A wanted mean nearest-neighbour distance for SnSiO4 (P2_1/c): finding the right pressure

A value of the pressure is looked for at which the mean nearest-neighbour distance of SnSiO4 (P2_1/c) lies within 0.0008 Å of 1.8157 Å. The calculations are done in VASP with PBEsol. The choice of settings is limited, since a run can be set up only at 0, 2, 4 and 8 GPa.

To begin with, a calculation is made at 8 GPa. It gives 1.8069 Å. A value that is too low has been obtained. As pressure usually brings the atoms closer together, the next run is made at 2 GPa. This run yields 1.8181 Å. A straight line through the last two runs reaches the target at about 3.3 GPa. The nearest setting available is 4 GPa, where 1.8143 Å is obtained. The target of 1.8157 Å lies between the results for the neighbouring settings 2 GPa and 4 GPa, but neither result is within the tolerance. No setting meets the target. The closest is 4 GPa, with 1.8143 Å. A straight line between the two results reaches the target at about 3.3 GPa.